## Which of the crystals of three elements has the wanted volume per atom

Here we look for a crystal among 13 crystals of three elements with a volume per atom of 17.75 Å³, within 0.50 Å³, calculating the volume per atom with PET-OMAD-S in UPET candidate by candidate. For every candidate, the mean atomic mass is known in advance. Here it is:

| candidate | structure | mean atomic mass (u) |
|---|---|---|
| ZnSiN2 | R3m | 30.37 |
| ZrTaGe2 | Pmm2 | 104.36 |
| Nb2VC3 | P-3m1 | 45.46 |
| ZrSi5C6 | R3 | 25.31 |
| Nb5MoN6 | Amm2 | 53.71 |
| Ni6SiGe | P4/mmm | 56.61 |
| Si3Ge2C | I-4m2 | 40.25 |
| Hf2TiN3 | P2/m | 74.48 |
| HfTiSe4 | P-4m2 | 90.37 |
| ZrTiIr4 | F-43m | 151.33 |
| VWC | I-4m2 | 82.26 |
| TaMoN | P4/nmm | 96.97 |
| K2IBr | P4/mmm | 71.25 |

For crystals of three elements, earlier results point to a simple pattern: the mean atomic mass and the volume per atom tend to rise together. A higher mean atomic mass mostly means a larger volume per atom, and the choice follows from that. First up is Nb5MoN6, with a result of 10.33 Å³. Since the result is below the target, a crystal with a higher mean atomic mass comes next. VWC, at 82.26 u, gives 11.63 Å³. The value falls short, so the search turns to ZrTaGe2, whose mean atomic mass is higher at 104.36 u. Its result is 17.59 Å³. The result falls within the tolerance, so this crystal is the answer and no more candidates need checking.